**Screening crystals that contain tantalum for a target density of states near the Fermi level**

Which of 11 crystals that contain tantalum has a density of states near the Fermi level of 0.132 states/eV per atom, within 0.010 states/eV per atom? We calculate the density of states near the Fermi level with r2SCAN+SOC in the unnamed plane-wave code, one candidate at a time.

Earlier calculations give the mean nearest-neighbour distance of each candidate, listed in the table below.

| candidate | mean nearest-neighbour distance (Å) |
|---|---|
| TaNbMo4 (Cmmm) | 2.7458 |
| Ta2Al3Co (R-3m) | 2.5916 |
| Ti3TaAl2N2 (P3m1) | 2.2726 |
| HfTaCN (R3m) | 2.2268 |
| Hf2TaC3 (I4/mmm) | 2.2529 |
| Ta2WCN2 (Pm) | 2.0744 |
| ZrTa2MoSi2 (Fmm2) | 2.6111 |
| TaBe2 (cubic Laves) | 2.4317 |
| TaMoCN (R3m) | 2.1339 |
| TaSi2 (Cmcm) | 2.5133 |
| TaNbCN (R3m) | 2.1859 |

We pick candidates with one trend in mind. In earlier results for crystals that contain tantalum, a larger mean nearest-neighbour distance mostly came with a higher density of states near the Fermi level.

Our first run is for ZrTa2MoSi2, which gives 0.567 states/eV per atom.

The result is above the target. We therefore pick a crystal with a smaller mean nearest-neighbour distance, Ta2WCN2 (2.0744 Å), and get 0.131 states/eV per atom.

This lies within the tolerance of the target, so we have found our crystal.